The question here is which of 11 crystals that contain zinc has a minimum direct gap of 0.437 eV, within 0.070 eV. The minimum direct gap is calculated one candidate at a time with LDA in Quantum ESPRESSO. From previous calculations, the volume per atom is known for all of the candidates. These values are collected in the table.

```
candidate   structure  volume per atom (Å³)
CaZnHgTe3        P3m1                33.379
ZnCdSe2           R3m                24.304
ZnHgF4           Cmmm                13.420
CdZnS2           P3m1                21.158
Zn2BeTeSe2       P3m1                21.502
MgZn3CdS5         R3m                20.207
ZnS            P6_3mc                18.585
MgZnO2           R-3m                 9.189
ZnPbSe2         P-4m2                28.468
Zn2TeSe          P3m1                24.262
Zn3CdS4         P-4m2                19.793
```

Earlier results for crystals that contain zinc show that those with a larger volume per atom mostly have a lower value of the minimum direct gap. This was used to guide the choice of candidates. The search starts with ZnCdSe2, which gives 0.553 eV. The value is too high. The next choice is therefore ZnPbSe2, which has a larger volume per atom of 28.468 Å³, and its result is 1.033 eV. Here the rule of thumb fails, because the result for ZnPbSe2 moved away from the target. The volume per atom alone does not decide the outcome, so the search continues. Since the result is above the target, a crystal with a larger volume per atom is chosen next. This is CaZnHgTe3, whose volume per atom is 33.379 Å³, and it gives 0.393 eV. This matches the target of 0.437 eV within the tolerance, so the search among the crystals ends here.